### Searching crystals of space group Cmm2 for a target minimum direct gap

Goal: find among 12 crystals of space group Cmm2 one with a minimum direct gap of 1.432 eV within 0.060 eV. Candidates are calculated one after another using PBE in VASP.

The following table gives the volume per atom of each candidate. All values come from earlier calculations.

```
candidate     volume per atom (Å³)
SrZrAg2Te4                    32.8
Na2Ag2TeO                     28.9
Sc2Al3In3N8                   13.5
Hf2TiSiO8                     11.0
Zn2Hg3Pb3Se8                  32.2
ZrHfTi2O8                     11.8
HfGeSn2O8                     11.9
ZrHf2SiO8                     11.5
SrZrAg2S4                     22.7
Zr2SiGeO8                     10.9
SiGe2SnO8                     10.0
CrWO6                         13.6
```

For crystals of space group Cmm2, earlier results link volume per atom and minimum direct gap. A larger volume per atom mostly means a smaller minimum direct gap. The next candidate is chosen on that basis.

1. First: Zn2Hg3Pb3Se8. Result: 0.772 eV.
2. The value is too low, so the search moves to a smaller volume per atom. SrZrAg2S4 has 22.7 Å³, and its result is 1.143 eV.
3. Drawing a straight line through the last two results gives a volume per atom of about 15.3 Å³. CrWO6, at 13.6 Å³, is the nearest candidate left. Its result is 0.881 eV.
4. CrWO6 went the wrong way. So the volume per atom alone does not decide the result. The search continues. Since the result is too low, SiGe2SnO8 is chosen next for its smaller volume per atom of 10.0 Å³. Its calculated value is 1.399 eV.

This is the crystal the search was for. The search ends.